# The transverse speed of sound of crystals that contain iron and the search for a match

Among 15 crystals that contain iron, we seek one whose transverse speed of sound is 2.606 km/s, within 0.040 km/s. Calculations with MACE-MPA-0 in MACE check the candidates one at a time. The volume per atom of every candidate is already known from earlier calculations. Here they are.

| candidate | structure | volume per atom (Å³) |
|---|---|---|
| Ti2MnAl2FePd2 | P-4m2 | 13.84 |
| Nb2FePt3 | R-3m | 16.00 |
| FeCo3B4 | Cm | 7.84 |
| FeNi6Sn | P4/mmm | 12.00 |
| Fe4NiPtIr2 | C2/m | 13.12 |
| MnFePd2 | Pmmm | 14.54 |
| Th2FeN3 | Immm | 14.30 |
| FePd | NiAs type | 14.07 |
| MnFe3 | P2/m | 11.36 |
| Ba2NbFeO6 | P4/mmm | 13.98 |
| TaFe2 | cubic Laves | 13.22 |
| Mg2Fe3Co3C2 | P-4m2 | 11.05 |
| MnFeNi5Pt | Pmmm | 12.02 |
| FeCoNi2 | Pmm2 | 11.21 |
| Fe3Co2Ni6Pt | Pm | 11.67 |

Among crystals that contain iron, a larger volume per atom mostly goes with a lower transverse speed of sound, according to earlier results. The search uses this to pick the next candidate.

FeCoNi2 comes first. It gives 3.289 km/s. To bring the value down, we need a larger volume per atom. Ba2NbFeO6 has 13.98 Å³ and gives 3.546 km/s. The rule of thumb fails for Ba2NbFeO6. Its result lies further off. Clearly the volume per atom is not the only factor, so the search goes on. To bring the value down, we need a larger volume per atom. MnFePd2 has 14.54 Å³ and gives 2.627 km/s. This is the crystal the search was looking for.